The task is to pick out, from 16 crystals that contain gallium, one that has a band gap of 3.226 eV within 0.100 eV. We calculate the band gap for a single candidate at a time with PBEsol+D3(BJ), run in GPAW. Before these calculations, the crystal structures had already been relaxed with a different method, PBEsol.

Before calculating anything, we collect the known mean atomic mass of every candidate in a table.

```
candidate      structure  mean atomic mass (u)
GaInP2             P-4m2                 61.62
Al3Ga5N8            P3m1                 33.85
GaInSbAs              Pm                 95.31
Ga4Sb3P               Cm                 84.39
AlGaAsP           Pmc2_1                 50.65
AlGaCdS4             I-4                 48.19
Ga3In3Sb3As2P         Pm                 91.64
Al3Ga2InP6            Cm                 43.42
GaInSe2           P4/mmm                 85.62
Al2GaN3           P6_3mc                 27.62
Ga2InAsP2           Imm2                 65.19
Al2GaInS6             R3                 43.09
AlGaO3              C2/m                 28.94
AlGaAsP              R3m                 50.65
Ga5As3N2              C2                 60.14
AlGaIn2SbAs3          Cm                 84.11
```

Earlier work on crystals that contain gallium shows a trend that helps here, since a higher mean atomic mass tends to come with a smaller band gap. Following this trend, we can pick the next candidate more sensibly.

For GaInSe2, the first candidate, the result is 0.000 eV.

The result is too low. Following our rule, we turn to Al2GaN3, which has a lower mean atomic mass of 27.62 u, and obtain 3.252 eV.

This crystal therefore meets the target of 3.226 eV within the tolerance, and the search stops after two runs.